So we have 11 films that contain lithium to pick from. Target ionisation energy: 6.0 eV, tolerance 0.1 eV. Calculations are PBE in Quantum ESPRESSO, one crystal at a time. The geometries here were relaxed with PBEsol first. These calculations used them as they were. The table below shows the band gap for each candidate. We have these from earlier calculations.

<table>
<tr><th>candidate</th><th>crystal structure</th><th>film</th><th>band gap (eV)</th></tr>
<tr><td>Li3P(10-10)</td><td>P6_3/mmc</td><td>14.6 Å</td><td>0.4</td></tr>
<tr><td>NaLiAsPN4(100)</td><td>I-4</td><td>12.4 Å</td><td>1.2</td></tr>
<tr><td>LiMgN(001)</td><td>Pnma</td><td>12.5 Å</td><td>0.5</td></tr>
<tr><td>LiCl(001)</td><td>rock salt</td><td>10.2 Å</td><td>5.9</td></tr>
<tr><td>RbLiS(100)</td><td>P4/nmm</td><td>13.1 Å</td><td>2.3</td></tr>
<tr><td>LiTaO3(11-20)</td><td>R3c</td><td>10.3 Å</td><td>3.6</td></tr>
<tr><td>LiSbTe2(11-20)</td><td>R-3m</td><td>8.5 Å</td><td>0.6</td></tr>
<tr><td>LiAlO2(001)</td><td>P4_12_12</td><td>14.1 Å</td><td>3.9</td></tr>
<tr><td>LiYS2(11-20)</td><td>R-3m</td><td>7.7 Å</td><td>2.2</td></tr>
<tr><td>LiC(010)</td><td>Immm</td><td>12.0 Å</td><td>2.7</td></tr>
<tr><td>LiAgCl2(10-10)</td><td>R-3m</td><td>5.4 Å</td><td>2.6</td></tr>
</table>

We look at earlier results for films that contain lithium. Those with a larger band gap mostly show a higher ionisation energy. So we choose with that in mind.

Start with NaLiAsPN4(100). It comes out at 4.5 eV. That's below the target. We go for a larger band gap: LiC(010), with 2.7 eV. Result: 6.2 eV. From the last two points, a straight line gives a band gap of roughly 2.5 eV. LiAgCl2(10-10) is closest among the rest, at 2.6 eV. We get 6.0 eV. So this is the crystal we were looking for.